We want the Fermi velocity of TaWN2 (Pmm2) to come to 4.609 ×10⁵ m/s, give or take 0.040 ×10⁵ m/s, and we look for the biaxial strain in the (100) plane that does this. Each run is a PBE calculation in VASP. Only -3, -1.5, 0, +1.5 and +3 % can be chosen as settings for a run.

We begin with 0 %, which gives 5.020 ×10⁵ m/s.

The value is above the target, but one run does not show the direction. So we try +3 %, which gives 4.633 ×10⁵ m/s.

With this, we are within the tolerance of the target, and no further runs are needed.